WMoN2 (Pmm2): adjusting the strain along [100] under uniaxial stress to set the uniaxial stress

To find the strain along [100] under uniaxial stress at which WMoN2 (Pmm2) has a uniaxial stress of -11.933 GPa (within 1.000 GPa), I ran PBEsol calculations in Quantum ESPRESSO. Calculations can only be done at -2, -1, +1 and +2 %.

At +1 %, the first calculation gives 5.914 GPa. So far the value is too high. The next setting follows from the fact that more stretching needs more tensile stress, which points to -1 %. Its result is -5.658 GPa. The straight line through the two most recent points crosses the target at about -2.1 %. Running at -2 %, the nearest option, gives -12.257 GPa. With -12.257 GPa at -2 %, the target of -11.933 GPa is met. The search took three runs.